## Finding the share of Ir replaced by Rh at which Ir (fcc) reaches a target density

Which share of Ir replaced by Rh gives Ir (fcc) a density of 17.065 g/cm³, allowing 0.500 g/cm³? The answer comes from calculations with PBE, run in VASP. Runs can only be done at 0, 25, 50, 75 and 100 %. Nothing in between is available.

We start at 100 % and obtain 12.172 g/cm³. Run 1 was at an end of the available range. The value was too low. The search continues on the one remaining side. Setting 50 % gives 17.188 g/cm³. That is close enough to the target of 17.065 g/cm³, so the search stops here after two runs.